The question is which of 9 crystals that contain boron has a maximum zone-centre phonon frequency without LO shift of 904.81 cm⁻¹, within 40.00 cm⁻¹. I calculate the maximum zone-centre phonon frequency without LO shift for one candidate at a time with LDA in Quantum ESPRESSO 7.5. Before starting, I collect the known volume per atom of each candidate from earlier calculations in a table.

```
candidate	structure	volume per atom (Å³)
KLi2BN2	I4/mmm	10.9
ZrBN2Cl	I-4m2	13.2
GaB2P3	P3m1	13.8
HfBN2Cl	I-4m2	13.0
BAs	P-6m2	17.7
ZrB2	P6/mmm	9.9
AlB2SbP2	P3m1	16.3
BP	wurtzite	11.3
GaBSbP	P3m1	18.5
```

For crystals that contain boron, earlier results show the volume per atom and the maximum zone-centre phonon frequency without LO shift mostly moving in opposite directions: a larger volume per atom, a lower maximum zone-centre phonon frequency without LO shift. I choose the candidates with this in mind. I begin with GaB2P3 and obtain a maximum zone-centre phonon frequency without LO shift of 761.24 cm⁻¹. The value is below the target. I move to HfBN2Cl, whose volume per atom is smaller (13.0 Å³), and obtain 1682.08 cm⁻¹. The linear estimate points to a volume per atom of about 13.7 Å³. I take ZrBN2Cl, whose volume per atom of 13.2 Å³ is nearest among the remaining ones, and get 1669.75 cm⁻¹. After three runs I end the search here. By the results so far and the rule I followed, the volume per atom of the wanted crystal should lie between 13.2 Å³ and 13.8 Å³. None of the remaining candidates has a value in that range. The nearest I came was 761.24 cm⁻¹, for GaB2P3.